Crystals of space group I-4m2: looking for a chosen minimum optical phonon frequency

Among 10 crystals of space group I-4m2 I want to find one with a minimum optical phonon frequency of 105.4 cm⁻¹, within 5.0 cm⁻¹. The minimum optical phonon frequency is computed with PET-OMAD-S in UPET for one candidate after another.

For each candidate the mean nearest-neighbour distance is already available from earlier calculations. I list them here.

```
candidate   mean nearest-neighbour distance (Å)
Si4SnC5                                   1.923
NbAl2Ru                                   2.731
Si4GeSn                                   2.411
SiGe9                                     2.439
ZnHg2Te3                                  2.733
Ga2InSbAs2                                2.540
AlCu2IN2                                  2.126
MgHg2Te3                                  2.803
MgZn2Te3                                  2.663
MgCd2Te3                                  2.800
```

Earlier results for crystals of space group I-4m2 show that those with a larger mean nearest-neighbour distance mostly have a lower minimum optical phonon frequency. I use this to guide my choice.

To begin, I calculate MgZn2Te3 and obtain a minimum optical phonon frequency of 47.9 cm⁻¹. Too low, then. I move to Si4GeSn, whose mean nearest-neighbour distance is smaller at 2.411 Å, and get 70.6 cm⁻¹. From a linear estimate based on the last two results, the target should lie near a mean nearest-neighbour distance of 2.025 Å. The closest remaining candidate is AlCu2IN2 (2.126 Å). It gives 103.9 cm⁻¹. This is near enough to 105.4 cm⁻¹, and I take this crystal as the one sought.